### Searching crystals that contain indium for a target minimum direct gap

Which of 9 crystals that contain indium has a minimum direct gap of 0.32 eV, within 0.06 eV? The minimum direct gap is calculated with r2SCAN in VASP, one candidate at a time. The geometries used here were relaxed with PBE in an earlier step.

The table lists the known mean atomic mass of each candidate.

\begin{tabular}{lrr}
\hline
candidate & structure & mean atomic mass (u) \\
\hline
AlInSbAs & R3m & 84.62 \\
Al3In2As3P2 & R3m & 59.73 \\
AlIn3As4 & Pmm2 & 83.89 \\
YAl2InN4 & P3m1 & 39.21 \\
ZnIn2O4 & spinel & 51.29 \\
InAgO2 & P6\_3/mmc & 63.67 \\
ScZn3InO6 & R3m & 41.08 \\
ScGaIn2N4 & Cm & 50.04 \\
In4Te3S & Cmmm & 109.27 \\
\hline
\end{tabular}

Earlier results for crystals that contain indium show that a higher mean atomic mass mostly goes with a smaller minimum direct gap. This guides the choice.

The search starts with ScZn3InO6, which gives 1.72 eV.

This is too high, so the next candidate has a higher mean atomic mass: AlInSbAs, at 84.62 u. It gives 0.28 eV.

This is the crystal the search was looking for.